## Search over biaxial strain in the (0001) plane for a chosen maximum zone-centre phonon frequency without LO shift in Ga4Se3S (P3m1)

Search over the biaxial strain in the (0001) plane for Ga4Se3S (P3m1), target maximum zone-centre phonon frequency without LO shift 349 cm⁻¹, tolerance 1 cm⁻¹. Method PBE+D3(BJ), program GPAW. The calculations can be done at -3.6, -2.4, -1.2 and 0 % and at no other settings.

At 0 % the first run gives 332 cm⁻¹. The starting setting was the end of the available range, and its value was too low. The search can move in one direction only. Next: -2.4 %, giving 349 cm⁻¹. The target was 349 cm⁻¹, and this result is within tolerance. Done.